The pressure at which AlB5P3N3 (Amm2) reaches a target lattice parameter a

We look for the pressure at which the lattice parameter a of AlB5P3N3 (Amm2) reaches 5.783 Å within 0.030 Å, and answer this with PBE+D3(BJ) calculations in VASP. The available settings are 0, 1.5, 3 and 6 GPa, and no others.

At 0 GPa, the first run yields 6.296 Å. The current result is too high. It is known that pressure usually shortens the lattice parameters. The search accordingly steps to 1.5 GPa, where the value becomes 6.106 Å. A linear estimate from the last two runs places the target near 4.0 GPa. We run at 3 GPa, the closest setting available, and obtain 5.971 Å. A straight line through the two latest results crosses the target near 5.1 GPa. We therefore calculate at 6 GPa, the nearest setting, and get 5.778 Å. The value falls within the tolerance, and the search concludes here.